# Solving for pressure: the lattice parameter a of HfSn3F10 (Pmmm)

We look for the pressure that brings the lattice parameter a of HfSn3F10 (Pmmm) to 3.65 Å within 0.01 Å, using PET-OMAD-S in UPET 0.3.1. Runs are possible at 0, 3, 6, 9 and 12 GPa, and at no other setting.

The first run, at 9 GPa, gives 3.63 Å. We know that pressure usually shortens the lattice parameters. With the current value too low, this points to 3 GPa, which yields 3.68 Å. Through the last two results, a straight line hits the target near 6.6 GPa. At 6 GPa, the nearest setting we can use, we get 3.65 Å. With this run the target 3.65 Å is met within the tolerance. The search is complete after three runs.